For TaNb5N6 (P-62m), the strain normal to the plane depends on the biaxial strain in the (0001) plane. We look for the setting that gives 0.577 %, within 0.080 %, using revPBE in SIESTA. Only a fixed set of settings can be run: -1.6, -0.8, +0.8 and +1.6 %.

We start at +0.8 %. The result is -0.414 %. Here the result is too low. Since a crystal that is stretched in a plane usually gets thinner across it, we can tell where to look rather than guess. The next run uses -1.6 %, and it yields 0.819 %. Drawing a straight line through the last two results, we expect the target near -1.13 %. We run at -0.8 %, the closest setting available, and obtain 0.404 %. No available setting meets the target. Between the neighbours -1.6 % and -0.8 % the result crosses 0.577 %, but both miss it by more than the tolerance. The nearer one is -0.8 %, which gives 0.404 %. Drawing a straight line between them, we would expect the target at about -1.13 %.